# Finding the share of Se replaced by S that gives Ge2SnPbSe4 (Pm) a chosen density

Which share of Se replaced by S gives Ge2SnPbSe4 (Pm) a density of 5.645 g/cm³, to within 0.040 g/cm³? rVV10 runs in the unnamed plane-wave code settle this. Only the settings 0, 25, 50, 87.5 and 100 % are available for runs.

The search starts at 87.5 %, which gives 5.257 g/cm³. This is too low, and one run does not show which way to go. A second run at 50 % gives 5.630 g/cm³. This lies within the tolerance of the target, so no further run is needed. Total: two runs.